I tried to identify which of 8 films with (111) faces has an electron affinity matching 4.0 eV within 0.1 eV. For this I ran r2SCAN calculations in GPAW, one candidate at a time. All structures were taken from an earlier relaxation with PBE.

The following table shows the band gap of the candidates, as known from earlier calculations.

| candidate | crystal structure | film | band gap (eV) |
|---|---|---|---|
| Ge(111) | diamond | 6.7 Å, H-capped | 0.83 |
| CsRbS(111) | – | 9 Å, Cs at the surface | 1.97 |
| RbNaS(111) | – | 9 Å, Na at the surface | 2.09 |
| C(111) | diamond | 18.6 Å, H-capped | 3.00 |
| Li2O(111) | antifluorite | 13.4 Å | 3.43 |
| Rb2S(111) | – | 9 Å, Rb at the surface | 2.17 |
| SrH2(111) | fluorite | 10.2 Å | 2.04 |
| RbKS(111) | – | 9 Å, K at the surface | 2.33 |

My choice was guided by a trend in earlier results for films with (111) faces: those with a larger band gap mostly have a smaller electron affinity. For Rb2S(111), the first candidate, I got an electron affinity of 0.8 eV. To bring the result up, I went to Ge(111), which has a smaller band gap (0.83 eV). Its result was 4.0 eV. This crystal is the one I was looking for, so the search ended there.